Calculations with LAK, run in VASP, are used here to find the share of Br replaced by I that brings the band gap of LiBr (rock salt) to 5.056 eV within 0.050 eV. Here the choice is restricted: a run can be set up at 0, 25, 50 and 75 %, but nowhere else.

The search opens at 50 %, with a result of 5.395 eV.

The value is above the target. With a single point the direction is unclear, so the next run is at 0 %, giving 6.172 eV.

Going by a straight line through the last two runs, the target should be near 72 %. The nearest setting, 75 %, produces 5.077 eV.

With that, the target of 5.056 eV is met within the tolerance after three runs.